Among 11 crystals of space group Imm2, I searched for one with a Young's modulus of 290.06 GPa, within 9.00 GPa. The calculations used PET-MAD-S 1.6 in UPET, one candidate per run.

I looked up the volume per atom for each candidate in earlier calculations. The table below lists them.

| candidate | volume per atom (Å³) |
|---|---|
| Be4CdSe4S | 18.59 |
| TaNbBi2 | 22.93 |
| GeSnPb2C2 | 21.68 |
| In5SbP4 | 27.33 |
| AlB2PN2 | 12.82 |
| YSc2In2N5 | 12.53 |
| ZnCd4S5 | 24.08 |
| BaGe6N8 | 13.82 |
| Al2BAsP2 | 18.19 |
| TaSi4C5 | 11.07 |
| Al3B2As3P2 | 18.12 |

Earlier results tell us something about crystals of space group Imm2. When the volume per atom is larger, the Young's modulus is mostly lower. I relied on that.

I started with In5SbP4, which gives 72.18 GPa. The value is too low. Next came AlB2PN2, with a smaller volume per atom of 12.82 Å³. That gives 148.32 GPa. That is too low. So the next candidate has a smaller volume per atom: TaSi4C5, at 11.07 Å³. It gives 315.13 GPa. The last two results, on a straight line, reach the target at a volume per atom near 11.33 Å³. Among the candidates left, YSc2In2N5 is nearest with 12.53 Å³. It comes out at 285.33 GPa. That settles it, after four runs in total.